Search among films that contain cadmium for a target work function

A crystal with a work function of 5.028 eV, to within 0.040 eV, is to be found among 13 films that contain cadmium. Each candidate is calculated in turn with r2SCAN in VASP.

For each candidate, the mean nearest-neighbour distance had already been calculated. These values are collected in the table below.

```
candidate,crystal structure,film,mean nearest-neighbour distance (Å)
CaCdPb(10-10),P-62m,6.7 Å,3.0668
CdAg(110),CsCl type,11.7 Å,2.8904
MgCdSe2(11-20),R-3m,5.9 Å,2.7025
Cd2TeSe(100),P4/nmm,6.2 Å,2.7323
MgZn2CdO4(010),Amm2,4.0 Å,1.9402
Cd2SeS(11-20),R-3m,5.9 Å,2.7134
LiCdPtSn(110),F-43m,4.6 Å,2.7676
CdO(110),rock salt,6.6 Å,2.2599
MgZnCdO3(100),P2_1/m,11.0 Å,2.0867
CdSn2As2(11-20),R-3m,8.1 Å,2.6942
CdIr4(10-11),R-3m,4.7 Å,2.5772
Cd3Ni(111),Cu3Au type,9.5 Å,2.7573
ScCd3(0001),P6_3/mmc,9.6 Å,3.0225
```

For films that contain cadmium, earlier results indicate that the work function mostly falls as the mean nearest-neighbour distance rises. Candidates were therefore chosen on this basis.

The first candidate is LiCdPtSn(110), and its work function comes out as 4.141 eV. Since the value is too low, a candidate with a smaller mean nearest-neighbour distance is chosen. CdO(110) (2.2599 Å) gives 5.056 eV. The target of 5.028 eV is matched within the tolerance by this crystal, and the search was closed after two runs.